**Determination of the pressure at which Al2SeS (P-6m2) attains a prescribed lattice parameter c**

For Al2SeS (P-6m2), the pressure is sought at which the lattice parameter c equals 15.3942 Å within a tolerance of 0.0300 Å. The calculations are done with SevenNet-l3i5+D3(BJ) in SevenNet. The settings for which runs can be made are limited to 0, 1, 2 and 4 GPa. Values between or beyond these cannot be calculated.

Starting at 0 GPa, the calculation gives 15.8494 Å. With the value too high, the choice of the next setting follows from physics: pressure usually shortens the lattice parameters. The run at 2 GPa gives 15.3860 Å. The result agrees with the target of 15.3942 Å within the tolerance, so the search is complete after two runs.